### Finding a crystal with a given maximum atomic orbital moment among point defects in crystals that contain oxygen

We want a crystal among 10 point defects in crystals that contain oxygen whose maximum atomic orbital moment is 0.064 μB to within 0.004 μB. Each candidate is calculated separately with PBEsol+SOC in VASP 6.6.1. Structure relaxation had been done beforehand with r2SCAN.

The maximum atomic spin moment of every candidate is known from earlier calculations and listed below.

| candidate | crystal structure | defect | max. spin moment of an atom (μB) |
|---|---|---|---|
| CoPdO2 | R-3m | Co-on-Pd antisite, cell of 28 atoms | 1.60 |
| Ba2TiSnO6 | Fm-3m | 4.17% P | 0.31 |
| LaY2Sc3O9 | Cm | Ca-doped, cell of 30 atoms | 0.39 |
| CoPtO2 | R-3m | 25% Ni | 0.94 |
| PbO2 | Pbcn | Al-doped, cell of 24 atoms | 0.40 |
| Ba3Nb2O8 | R-3m | Ge-doped, cell of 26 atoms | 0.30 |
| Cd2SnO4 | Pbam | Sn vacancy, cell of 27 atoms | 0.57 |
| LiTaO3 | R3c | Co-doped, cell of 40 atoms | 1.12 |
| LiNbO3 | R3c | 25% Si | 0.94 |
| BiFeO3 | R3c | K-doped, cell of 40 atoms | 3.60 |

In earlier results on point defects in crystals that contain oxygen, the maximum atomic orbital moment was mostly larger for those with a larger maximum atomic spin moment. This trend guides the choice.

The first candidate is Al-doped PbO2, with a maximum atomic orbital moment of 0.003 μB.

The result lies below the target. A crystal with a larger maximum atomic spin moment comes next, CoPtO2 with 25% Ni (0.94 μB), and gives 0.066 μB.

This crystal is the match, and the search concludes.